The task: find the biaxial strain in the (0001) plane at which Sc3Al2N5 (R-3m) has a density of 4.194 g/cm³, within 0.020 g/cm³. We calculate with PBE in CP2K. We restrict the search to -4.5, -3, -1.5 and 0 %, since these are the only settings at which a run is possible.

We start with -4.5 % and obtain 4.514 g/cm³. The value so far is too high. Since stretching a crystal usually lowers its density, we move to -1.5 %, which gives 4.288 g/cm³. A linear estimate from the last two runs points to about -0.3 %. We run at 0 %, the closest setting we have, and get 4.181 g/cm³. This result meets the target within the tolerance, and the search ends.